The target is a band gap of 0.844 eV for Al6SbAs2P3 (C2), with a tolerance of 0.007 eV. Runs with PBE in GPAW 26.7.0 are made at different values of the shear strain between [010] and [001] until it is met. All calculations start from structures that had been relaxed with PBEsol. No settings other than 0, +1.2, +2.4 and +3.6 % can be run.

The initial run is made at 0 % and gives 0.983 eV. The opening run, at an outermost setting, returned a value above the target. All remaining candidates lie on one side of it. The search continues with +2.4 %, which gives 0.902 eV. A straight line through the last two runs reaches the target at about +4.1 %. The nearest available setting is +3.6 %, which gives 0.844 eV. The target of 0.844 eV is thus met within the tolerance. The search ends after three runs.